Volume per atom of GaIn4Sb2P3 (R3m) as a function of biaxial strain in the (0001) plane

For GaIn4Sb2P3 (R3m), the biaxial strain in the (0001) plane is sought at which the volume per atom equals 28.44 Å³ to within 0.06 Å³. The runs are done with PET-MAD-S 1.6 in UPET. Runs are available only at -1.5, -0.75, 0, +0.75 and +1.5 %.

At 0 %, the first result is 28.12 Å³. It is known that stretching a crystal usually gives it more volume. The value so far being too low, +1.5 % was chosen next and gave 28.70 Å³. By a straight line through the two latest values, the target lies at about +0.83 %. At +0.75 %, the nearest setting, the result is 28.40 Å³. This lies within the tolerance of the target, so the search ends.